## The pressure at which HfMoN2 (P-6m2) reaches the density I was after

My question here is simple: what pressure brings the density of HfMoN2 (P-6m2) to 11.679 g/cm³, give or take 0.030 g/cm³? To find out, I ran r2SCAN calculations in GPAW 26.7.0. I could only run the calculations at 0, 5, 10 and 15 GPa, so the answer has to come from those settings.

I began with 15 GPa, which gives 12.005 g/cm³. So far the value was too high. It is well established that pressure raises the density, so the next setting to try was 5 GPa, and it gave 11.662 g/cm³. This falls within the tolerance, and I stopped there. If I interpolate between my runs, the value should be exactly 11.679 g/cm³ near 5.50 GPa.